**In-plane stress of ScIn3N4 (P3m1) as a function of biaxial strain in the (0001) plane**

Which biaxial strain in the (0001) plane gives ScIn3N4 (P3m1) an in-plane stress of 3.42 GPa, within 0.40 GPa? This is found by calculation, with PET-MAD-S 1.6 in UPET 0.3.1. No setting other than -1.6, -0.8, +0.8 and +1.6 % can be run.

The first run, at −0.8 %, gives −1.94 GPa. So far the result is too low. It is known that more stretching needs more tensile stress. The search therefore moves to +0.8 %, which gives 1.73 GPa. On a linear estimate the target lies at about +1.54 %. The nearest setting that can be used is +1.6 %. It gives 3.37 GPa. The result is within the tolerance. The search is complete after three runs.